Locating a given density of states near the Fermi level among crystals that contain iron

Among 8 crystals that contain iron, a crystal with a density of states near the Fermi level of 0.987 states/eV per atom, to within 0.030 states/eV per atom, was sought. Candidates were calculated one after another with PBE+rVV10L, using VASP. These calculations were performed on structures relaxed in advance with PBE. The table below gives the known mean atomic mass of each candidate.

| candidate | mean atomic mass (u) |
|---|---|
| ZrFePdSi2 (I-4m2) | 61.93 |
| FeCo (CsCl type) | 57.39 |
| MnFeO3 (R-3) | 31.76 |
| Fe3CoB2 (Fmm2) | 41.35 |
| FeWB8 (C2/m) | 32.62 |
| FeMoB8 (C2/m) | 23.83 |
| FeCoO3 (R-3) | 32.55 |
| LaFe3Sn2 (P6/mmm) | 90.64 |

Earlier results for crystals that contain iron showed that those with a higher mean atomic mass mostly had a higher density of states near the Fermi level, and this guided the choice of candidates.

For FeMoB8, the first candidate, the calculated density of states near the Fermi level was 0.103 states/eV per atom. As the value fell short of the target, the next candidate was ZrFePdSi2, whose mean atomic mass was higher at 61.93 u. The result was 0.550 states/eV per atom. To raise the result, a candidate with a higher mean atomic mass was selected, namely LaFe3Sn2 (90.64 u). It gave 0.980 states/eV per atom. This crystal matched the target of 0.987 states/eV per atom, and the search ended after three runs.